Goal: a Poisson's ratio of 0.2233 for Sc2GaN3 (I4/mmm), within 0.0005, by adjusting the strain along [001] under uniaxial stress. All runs use PBEsol in Quantum ESPRESSO 7.5. Runs are possible at -4.5, -3, -1.5 and 0 %, and at no settings outside this list.

At 0 %, the first calculation yields 0.2194.

Because the first run, at the end of the range, gave a value that was too low, I could only move in one direction. I chose −3 % and obtained 0.2263.

A straight line through the last two runs reaches the target at about −1.7 %. The nearest available setting is −1.5 %, which gives 0.2234.

This result is close enough to the target of 0.2233, and I end the search after three runs.